Finding the biaxial strain in the (001) plane that gives HfSiO4 (I4_1/amd) a chosen density

In this example, the question is at which biaxial strain in the (001) plane the density of HfSiO4 (I4_1/amd) reaches 7.069 g/cm³, within 0.010 g/cm³. To answer it, we run calculations with r2SCAN-L in VASP. In this tutorial, the only settings we can run are -1, -0.5, 0, +0.5 and +1 %.

At 0 %, the first run comes out at 6.977 g/cm³.

So far the value is too low. Since stretching a crystal usually lowers its density, the next setting should lie on the side this points to, so we try −0.5 %. It gives 7.025 g/cm³.

From the last two runs, a linear estimate puts the target at roughly −0.96 %. We take −1 %, the nearest available setting, and obtain 7.073 g/cm³.

Here the search is complete: −1 % gives 7.073 g/cm³, which meets the target. In total, three runs were needed.